## Selecting among crystals of three elements by effective electron mass

Here the aim is to find, among 8 crystals of three elements, one with an effective electron mass of 0.10 mₑ, within 0.02 mₑ. The calculations use PBE in the unnamed code and cover one candidate at a time. Below, the band gap of each candidate is given. All values stem from earlier calculations.

| candidate | structure | band gap (eV) |
|---|---|---|
| MgZnO2 | P-4m2 | 1.905 |
| BeSO4 | F-43m | 6.093 |
| LiAlO2 | P4_12_12 | 4.630 |
| Al2SbAs | P-4m2 | 0.692 |
| AlPO4 | I-4 | 5.665 |
| TiSiC2 | P-4m2 | 0.440 |
| PbSO4 | Pmn2_1 | 4.064 |
| Sc3InN4 | Pm-3m | 0.507 |

For crystals of three elements, a larger band gap mostly goes with a larger effective electron mass. The search uses this as a guide.

1. The search starts with LiAlO2. It gives 0.48 mₑ.
2. Since this is too high, Al2SbAs is chosen next. Its band gap, 0.692 eV, is smaller. It gives 0.11 mₑ.

That matches the target. No further crystal needs to be checked.